### Which of the crystals that contain selenium has the wanted band gap

Using r2SCAN in GPAW 26.7.0, we calculate the band gap of 11 crystals that contain selenium one by one until we find a band gap of 0.323 eV within 0.080 eV.

Before starting, it helps to collect what earlier calculations tell us about the formation energy of each candidate:

\begin{tabular}{lr}
\hline
candidate & formation energy (eV/atom) \\
\hline
InCuSe2 (Ima2) & -0.53 \\
Ca4TeSe3 (Pm-3m) & -2.18 \\
Zn3Cd3Te4SeS (Pm) & -0.61 \\
Ga2GeSe (I-42d) & -0.36 \\
CuGeAsSe (R3m) & -0.20 \\
Mg2ZnCd3Te2Se4 (Cm) & -0.92 \\
Mn2PbTe2Se (Imm2) & -0.52 \\
Bi4SeS3I4 (Pm) & -0.58 \\
In2CdSe2S2 (C2) & -0.76 \\
Ge2PbTe2Se (P3m1) & -0.22 \\
Mg2Cd2Te2SeS (Pmm2) & -0.96 \\
\hline
\end{tabular}

What we know from crystals that contain selenium is that a higher formation energy tends to come with a smaller band gap. The choice of candidates follows from this.

Starting with Mg2ZnCd3Te2Se4, we find a band gap of 1.321 eV.

That is too high, so the next candidate has a higher formation energy: Ge2PbTe2Se, with −0.22 eV/atom. It gives 0.819 eV.

The value exceeds the target, so CuGeAsSe, with a higher formation energy of −0.20 eV/atom, comes next and gives 0.000 eV.

The search ends here without a match. From the results so far and the rule we used to guide the search, the crystal we want should have a formation energy between −0.22 eV/atom and −0.20 eV/atom, but none of the untried candidates falls in that range. The closest result was that of CuGeAsSe, at 0.000 eV.